The question for HfWN2 (P-6m2) is which shear strain between [0001] and [11-20] gives a mean nearest-neighbour distance of 2.168 Å within 0.003 Å. Runs with PBE in VASP settle it. The setting can take the values 0, +2.25, +4.5 and +6.75 %, and runs at intermediate settings are not possible.

We start at 0 % and obtain 2.211 Å. Run one was made at the edge of the available settings. Its value was too high, which leaves settings on one side only. Setting +2.25 % comes next and gives 2.194 Å. Since the last step fell short, we go on to +4.5 %, which returns 2.177 Å. The change was in the right direction but too small. The next run, at +6.75 %, yields 2.161 Å. No setting meets the tolerance. The target of 2.168 Å lies between the results for +4.5 % and +6.75 %, which are neighbouring settings, but neither is close enough. The nearer one is +6.75 %, with 2.161 Å. A straight line between the two results reaches the target at about +5.8 %.